**Target volume per atom for NiPdGe2 (P2_1/m): search over strain along [001] under uniaxial stress**

Goal: a volume per atom of 15.19 Å³ for NiPdGe2 (P2_1/m), within 0.01 Å³, by varying the strain along [001] under uniaxial stress. All runs use rev-vdW-DF2 in CP2K. Calculations can be run at -3.6, -2.4, -1.2 and 0 % and at no other settings.

The first run, at −2.4 %, gives 15.24 Å³. The value is too high, and stretching a crystal usually gives it more volume. The next setting is therefore −3.6 %, with a result of 15.19 Å³. With this result inside the tolerance, the search for 15.19 Å³ is complete.